Goal: find the strain along [100] under uniaxial stress at which the uniaxial stress of Sc4Al3GaN8 (Pm) reaches -8.6 GPa, within 0.8 GPa. Calculations with PBEsol in VASP answer this. Possible settings: -2, -1, +1 and +2 % only.

Run one is at +1 % and gives 3.9 GPa. More stretching needs more tensile stress. With the current value too high, that points to -2 %, which gives -8.7 GPa. Target reached within the tolerance after two runs, so no further runs are needed.